# Matching a set volume per atom within a group of crystals that contain silicon

A volume per atom of 9.92 Å³, within 0.60 Å³, is sought among 11 crystals that contain silicon. Candidates are calculated one after another with r2SCAN in VASP. Each candidate's mean atomic mass is known beforehand, as listed below.

```
candidate  structure  mean atomic mass (u)
NiSi            C2/c                 43.39
CaSi2       fluorite                 32.08
Zr2SiGeO8        I-4                 34.26
Si2Pb           P3m1                 87.79
Zr3HfSi8        Amm2                 56.40
ZrTaSi4         C2/m                 64.09
SrAu2SiS4       I222                 79.74
ZrSiO4        P2_1/c                 30.55
Si3Sn2C         P321                 55.61
HfTiV2Si4         Pm                 55.07
TaNbSi2         R-3m                 82.51
```

The search was guided by earlier results for crystals that contain silicon. In these, the volume per atom is mostly larger where the mean atomic mass is higher. The first calculation, for NiSi, gives 11.14 Å³. This exceeds the target. Zr2SiGeO8 is chosen next, since its mean atomic mass of 34.26 u is lower. The result is 10.22 Å³. This crystal is therefore the one sought.